The task is to find the biaxial strain in the (0001) plane at which GaAlSb2 (R3m) has a maximum zone-centre phonon frequency without LO shift of 318.13 cm⁻¹, within 0.60 cm⁻¹. I use PET-OMAD-S calculations in UPET for it. Keep in mind that the setup allows -2.4, -1.2, 0, +1.2 and +2.4 % and nothing else.

At 0 %, the first run comes out at 315.01 cm⁻¹. Too low so far, and one point does not show which way to move. A second run at +2.4 % gives 311.95 cm⁻¹.

A straight line through the last two runs reaches the target at about −2.4 %. The nearest setting available is −2.4 %, and it gives 323.84 cm⁻¹. The target sits between what −2.4 % and 0 % give. I run −1.2 %, between them, which gives 318.08 cm⁻¹. This lies within the tolerance, so I stop the search.